The aim is to find the biaxial strain in the (0001) plane at which the minimum direct gap of Al2Ga2InN5 (R3m) reaches 3.222 eV, within 0.020 eV. This is determined by a series of r2SCAN calculations in VASP 6.6.1. Prior to these calculations, all structures were relaxed with LDA. Calculations are available only at the following settings: -2, -1, 0, +1 and +2 %.

Starting at +1 %, one obtains 3.002 eV. This is below the target, and a single run does not show in which direction to move. A second run is therefore made at 0 %, giving 3.138 eV. According to a linear estimate based on the last two runs, the target should be met at about -0.6 %. At -1 %, the nearest setting that can be used, the result is 3.217 eV. This value satisfies the tolerance, and the search therefore ends.